The question was which of 9 phosphorus-doped crystals has a substitution energy of 3.9 eV, within 0.1 eV. The substitution energy was calculated with r2SCAN in the unnamed code, for one candidate at a time. For each candidate the change in volume per atom was known beforehand from earlier calculations, as shown in the following table.

| candidate | crystal structure | defect | change in volume (%) |
|---|---|---|---|
| ZnTe | zinc blende | P-doped, cell of 32 atoms | 1.32 |
| HfTiNbN3 | Imm2 | P-doped, cell of 30 atoms | 3.75 |
| Al2CuAgTe4 | I-4 | P-doped, cell of 32 atoms | -2.24 |
| InN | wurtzite | P-doped, cell of 48 atoms | -1.53 |
| MnCdSe2 | Cm | P-doped, cell of 32 atoms | -1.15 |
| LiTaO3 | R3c | P-doped, cell of 40 atoms | 4.22 |
| BeCd3S4 | P-43m | P-doped, cell of 32 atoms | 0.15 |
| Sr3SnO | Pm-3m | P-doped, cell of 35 atoms | -1.53 |
| Zr2TaSiC4 | P3m1 | P-doped, cell of 32 atoms | -0.11 |

In the search, use was made of earlier results for phosphorus-doped crystals, which show that a higher substitution energy is mostly found together with a larger change in volume per atom. The first candidate taken was P-doped BeCd3S4, and its substitution energy came out as 2.7 eV. Too low, so the search moved to a larger change in volume per atom, choosing P-doped ZnTe at 1.32 %. It gave 3.9 eV. With this value the target of 3.9 eV is reached within the tolerance, and this crystal was taken as the answer after two runs.